Which biaxial strain in its plane gives MoTeSe (single layer) the required mean nearest-neighbour distance

We search for the biaxial strain in its plane that brings the mean nearest-neighbour distance of MoTeSe (single layer) to 2.6358 Å within 0.0020 Å, using MACE-MPA-0 in MACE. We can run calculations only at 0, +1.2, +2.4 and +4.8 %.

At 0 %, the first run yields 2.6202 Å.

The current result is too low, and stretching a crystal usually moves its atoms apart. The search therefore tries +1.2 % next and obtains 2.6281 Å.

The straight line through the two latest runs hits the target at about +2.4 %. We take +2.4 %, the nearest setting, and obtain 2.6367 Å.

The result lies within the tolerance, which ends the search after three runs.